# Which strain along [110] under uniaxial stress gives In2SbAs (P-4m2) the uniaxial stress I want

At which strain along [110] under uniaxial stress does the uniaxial stress of In2SbAs (P-4m2) reach 0.175 GPa, within 0.040 GPa? I answered this with PBEsol calculations in VASP. Runs are possible at -1, -0.5, +0.5 and +1 % and at no other settings.

I started at -0.5 %, which gives -0.155 GPa. The result so far is too low. Since more stretching needs more tensile stress, I moved to +1 %, which gives 0.360 GPa. Drawing a straight line through the last two results puts the target near +0.46 %. So next is +0.5 %, giving 0.158 GPa. This meets the target of 0.175 GPa within the tolerance, and I stopped after three runs.